# Finding a crystal with a chosen minimum direct gap among crystals that contain titanium

The aim is to find which of 9 crystals that contain titanium has a minimum direct gap of 4.3 eV, to within 0.1 eV. The minimum direct gap is calculated with HSE06 in the unnamed plane-wave code, one candidate at a time. Earlier calculations provide the formation energy of every candidate, as listed in the following table.

\begin{tabular}{lrr}
\hline
candidate & structure & formation energy (eV/atom) \\
\hline
MgTiO3 & R-3 & -3.10 \\
Ti3SnO8 & Immm & -2.79 \\
TiMnIrGe & F-43m & -0.41 \\
Ba3Zr2TiO9 & P-3m1 & -3.35 \\
Zr2HfTiO8 & Cmm2 & -3.45 \\
TiZnO3 & R-3 & -2.54 \\
TiGeN2O & Cc & -1.25 \\
MgTiF6 & R-3 & -3.67 \\
Ba3HfTi2O9 & P-3m1 & -3.30 \\
\hline
\end{tabular}

In earlier results for crystals that contain titanium, a smaller minimum direct gap was mostly found where the formation energy was higher. This relation, limited to crystals that contain titanium, is used to select candidates.

1. For Ba3HfTi2O9, the first candidate, the minimum direct gap comes out at 3.8 eV.
2. That falls short, so the next candidate is Zr2HfTiO8, with a lower formation energy of −3.45 eV/atom. The calculation gives 4.4 eV.

The crystal sought has therefore been found, after two runs.